Which of 10 crystals of space group R3m that contain phosphorus reaches a density of 3.48 g/cm³ within 0.05 g/cm³? I address this with RPBE calculations in SIESTA, one candidate after another. The mean atomic mass is already known for every candidate and is listed below.

```json
[
  {"candidate": "InBP2", "mean atomic mass (u)": 47},
  {"candidate": "Al8As5P3", "mean atomic mass (u)": 43},
  {"candidate": "Al2PN", "mean atomic mass (u)": 25},
  {"candidate": "Al5As3P2", "mean atomic mass (u)": 42},
  {"candidate": "Al2AsP", "mean atomic mass (u)": 40},
  {"candidate": "Ga3InP4", "mean atomic mass (u)": 56},
  {"candidate": "GaIn3P4", "mean atomic mass (u)": 67},
  {"candidate": "AlGa3P4", "mean atomic mass (u)": 45},
  {"candidate": "GaAlP2", "mean atomic mass (u)": 40},
  {"candidate": "AlInP2", "mean atomic mass (u)": 51}
]
```

Earlier results for crystals of space group R3m that contain phosphorus show that those with a higher mean atomic mass mostly have a higher density. I use this trend to guide the choice of the next candidate. I begin with GaAlP2 and find a density of 3.06 g/cm³. With the result below the target, I move to InBP2, whose mean atomic mass of 47 u is higher. The calculation gives 4.05 g/cm³. Drawing a straight line through the two most recent results, I place the target at a mean atomic mass of about 43 u. Among those left, Al8As5P3 (43 u) lies nearest and gives 3.06 g/cm³. From a linear estimate based on the last two results, I expect the target near a mean atomic mass of 45 u. The nearest remaining candidate is AlGa3P4, at 45 u, which yields 3.45 g/cm³. This crystal matches the target of 3.48 g/cm³ within the tolerance, so it is the one I was looking for. The search took four runs.